The question here is which of 10 crystals of space group P4mm has a formation energy of -0.1883 eV/atom, within 0.0300 eV/atom. The formation energy is calculated with LDA in GPAW, one candidate at a time.

Earlier calculations provide the volume per atom for all candidates. They are collected here.

```
candidate   volume per atom (Å³)
CoNiSiSn                    13.2
TaMoSi3Ge                   14.0
Hf2InAg                     19.6
NaLiCu2Se2                  16.5
Na2Cu2TeSe                  19.3
MgTiO3                      11.7
Zr2InAg                     20.1
Al3NiPtIr                   12.9
Ta3Ag3Sn2                   17.5
Ti2InAg                     17.0
```

Among crystals of space group P4mm, a larger volume per atom has mostly gone with a higher formation energy in earlier results. We use this to pick the next candidate.

First we calculate MgTiO3, which gives -3.0415 eV/atom.

Too low. Moving to a larger volume per atom, the search takes Zr2InAg, at 20.1 Å³, which returns -0.1193 eV/atom.

The last two results, joined by a straight line, suggest a volume per atom of about 19.9 Å³. Among those left, Hf2InAg (19.6 Å³) is closest. The result is -0.1609 eV/atom.

This crystal is the one the search was for. It took three runs to find it.